This search looks for the biaxial strain in the (001) plane that brings the strain normal to the plane of EuNi2As2 (I4/mmm) to 1.01 %, within 0.20 %, using SevenNet-l3i5 in SevenNet. Possible settings: -1.6, -0.8, +0.8 and +1.6 % only.

Starting at +1.6 %: −1.86 %.

Next run: +0.8 %, chosen because the value is too low and a crystal that is stretched in a plane usually gets thinner across it. It gives −0.95 %.

The last two runs give a linear estimate of about −0.92 %. Nearest available: −0.8 %, with 1.01 %.

Close enough to 1.01 %, and the search stops here.

All runs above, in order of execution:

| strain (%) | normal strain (%) |
|---|---|
| 1.6 | −1.86 |
| 0.8 | −0.95 |
| −0.8 | 1.01 |